# Search over shear strain between [1-100] and [11-20] for the target minimum direct gap of LaAlO3 (R-3c)

We looked for the shear strain between [1-100] and [11-20] at which the minimum direct gap of LaAlO3 (R-3c) comes to 3.637 eV, allowing a tolerance of 0.020 eV. Each run used PBEsol in VASP 6.6.1. Calculations are available only at the following settings: 0, +1.2, +2.4 and +3.6 %.

The first run, at 0 %, gives 3.977 eV. The first run sat at one end of the available settings and its value came out too high. That leaves only the settings on one side, so the next run uses +2.4 %, which gives 3.669 eV.

Still short of the target, though in the right direction. A run further along, at +3.6 %, yields 3.629 eV. This is within the tolerance of the target, so the search stops here after three runs. An interpolation between the runs puts the point where the value equals 3.637 eV at about +3.36 %.

The runs described in this entry are summarised below, in the order in which they were run.

| strain (%) | minimum direct gap (eV) |
|---|---|
| 0 | 3.977 |
| 2.4 | 3.669 |
| 3.6 | 3.629 |